## Pressure as a route to a target shortest interatomic distance in KNbO3 (cubic perovskite)

Calculations with PBE in the unnamed plane-wave code are used to find at which pressure the shortest interatomic distance of KNbO3 (cubic perovskite) comes to 1.950 Å, within 0.007 Å. Runs could be performed at 0, 3, 15, 30 and 50 GPa and at no other settings.

A first calculation at 0 GPa gives 2.013 Å.

The value so far was too high. Since pressure usually brings the atoms closer together, the next run moved to 15 GPa, which gave 1.965 Å.

Going further in the same direction, a run at 30 GPa gives 1.929 Å.

For the neighbouring settings 15 GPa and 30 GPa, the results fall on either side of 1.950 Å and both lie outside the tolerance. 15 GPa is the closer, with 1.965 Å. A straight line between the two results meets the target at about 21.3 GPa.